Target: a minimum direct gap of 1.77 eV (tolerance 0.01 eV) for Sc3InN4 (R-3m), adjusted through the biaxial strain in the (0001) plane. Method: PBE, SIESTA 5.4.2. Within this data set, the setting takes the values -0.8, 0, +0.8 and +1.6 % only.

At 0 %, the first calculation yields 1.66 eV. The result lies below the target. A second run at -0.8 %, needed to establish the direction, gives 1.60 eV. A straight line through the last two runs reaches the target at about +1.47 %. The nearest available setting is +1.6 %, which gives 1.77 eV. +1.6 % yields 1.77 eV and thus satisfies the target of 1.77 eV. The search comprised three runs.